**TiWO4 (Cmmm): adjusting thickness of a film with (010) faces to reach a set density of states near the Fermi level**

Goal: a density of states near the Fermi level of 0.632 states/eV per atom (within 0.006 states/eV per atom) for TiWO4 (Cmmm), reached by changing the thickness of a film with (010) faces. Calculations were done with PBEsol in VASP. The possible settings were 3.4, 6.9, 10.3 and 13.7 Å, and runs were restricted to these.

The first run, at 6.9 Å, gave 0.725 states/eV per atom. Too high. With only one point the direction was unclear, so we ran a second calculation at 3.4 Å, which gave 0.741 states/eV per atom. The step had gone in the wrong direction, so we tried 13.7 Å on the other side. The result was 0.628 states/eV per atom. This was close enough to 0.632 states/eV per atom, which ended the search after three runs.